**Finding the pressure at which MgZn2O3 (P6_3mc) attains a chosen band gap**

Using rSCAN in GPAW 26.7.0, I searched for the pressure at which the calculated band gap of MgZn2O3 (P6_3mc) equals 1.94 eV to within 0.01 eV. Calculations can be carried out only at the following settings: 0, 3, 6 and 12 GPa.

The first run, at 0 GPa, gave 1.90 eV. My first run, at an end of the range of settings, fell short of the target. With every remaining setting on one side of it, I continued with 3 GPa and obtained 1.94 eV. With this value inside the tolerance, I stopped the search after two runs in total.